# Setting the volume per atom of Co2Ni2Si3Ge (Pm) by variation of biaxial strain in the (100) plane

Calculations (MACE-MPA-0, MACE 0.3.16) are used to find at which biaxial strain in the (100) plane the volume per atom of Co2Ni2Si3Ge (Pm) equals 12.06 Å³, to within 0.03 Å³. Calculations can be carried out at -4.5, -3, -1.5 and 0 % and at no other settings.

The first run is made at -4.5 %. Result: 11.71 Å³. Because stretching a crystal usually gives it more volume, and the value obtained so far is too low, the search was moved to -1.5 %. This run gave 12.05 Å³. This meets the target of 12.06 Å³ within the tolerance. No further runs were made.